The density of LaLuCO (R3m) depends on the strain along [0001] under uniaxial stress, and SevenNet-0 runs in SevenNet are used to find where it reaches 8.61 g/cm³, within 0.01 g/cm³. Only the settings -3, -1.5, 0, +1.5 and +3 % are supported for runs.

The initial run is made at 0 % and gives 8.56 g/cm³. -3 % is chosen next because the value is too low and stretching a crystal usually lowers its density. The calculation returns 8.65 g/cm³. The last two runs define a straight line that meets the target at about -1.7 %. The nearest possible setting, -1.5 %, yields 8.61 g/cm³. That lies within the tolerance, which ends the search.